The formation energy of LaCu5 (P6/mmm) should reach -0.800 eV/atom, within 0.020 eV/atom. The share of Cu replaced by Pt needed for this is found by PET-OMat-S calculations in UPET. Runs can be made at 0, 40, 60, 80 and 100 % and at no other settings.

We start at 80 % and obtain -0.727 eV/atom. Since the value is too high and one point gives no direction, 60 % is tried next, giving -0.659 eV/atom. The wrong direction was taken. On the other side, 100 % gives -0.789 eV/atom. The run at 100 % gives -0.789 eV/atom and meets the target of -0.800 eV/atom, after three runs.